I am looking for a crystal among 14 crystals that contain copper whose formation energy is −0.856 eV/atom, within 0.070 eV/atom. Each candidate is calculated in turn with r2SCAN in the unnamed plane-wave code. Earlier calculations provide the mean nearest-neighbour distance for all candidates, listed here.

| candidate | mean nearest-neighbour distance (Å) |
|---|---|
| ZnCu2GeTe2Se2 (P1) | 2.455 |
| Ba2YCu3O7 (Pmmm) | 2.073 |
| K2CuCl4 (P4/mmm) | 2.549 |
| ScIn2Cu3O6 (C2/m) | 1.910 |
| Tl2CuPb2O6 (I4/mmm) | 2.091 |
| Cu2Sn (I4/mmm) | 2.612 |
| CuPd5Sn6 (P-3m1) | 2.710 |
| AlNi2Cu (P4/mmm) | 2.478 |
| Sr2Cu3O5 (Cmmm) | 2.047 |
| CuAg2Mo2 (I4mm) | 2.671 |
| La2CuPd (P4/mmm) | 3.164 |
| Cu5Ir (C2/m) | 2.527 |
| AlGaCu2S4 (I-4) | 2.278 |
| ZnCu2GeTeSe3 (P1) | 2.430 |

Among crystals that contain copper, the mean nearest-neighbour distance and the formation energy have mostly risen together in earlier results: where the mean nearest-neighbour distance is larger, the formation energy is usually higher. The search uses this as a guide. The calculation for Ba2YCu3O7, the first candidate, gives −2.055 eV/atom. Too low, so I pick Cu2Sn, whose mean nearest-neighbour distance is larger at 2.612 Å. Its result is 0.135 eV/atom. The last two results, on a straight line, call for a mean nearest-neighbour distance near 2.368 Å. ZnCu2GeTeSe3 comes closest with 2.430 Å and gives −0.374 eV/atom. A linear estimate from the last two results gives a mean nearest-neighbour distance of about 2.258 Å. The closest remaining candidate is AlGaCu2S4 (2.278 Å). Its result is −0.861 eV/atom. With this, the crystal that meets the target of −0.856 eV/atom is found, and the search ends.